At which share of P replaced by As does the mean nearest-neighbour distance of GaPO4 (P3_121) come to 1.5885 Å, within 0.0070 Å? This is determined with PBEsol in Quantum ESPRESSO 7.5. The accessible settings are limited to 0, 33.3, 66.7 and 100 %.

We start at 33.3 %, which gives 1.6384 Å. This is too high, and one run does not show which way to go, so a second run is made at 100 %. It gives 1.7363 Å. Wrong direction, so we turn to 0 %, on the other side, which gives 1.5908 Å. This meets the target within tolerance, which ends the search.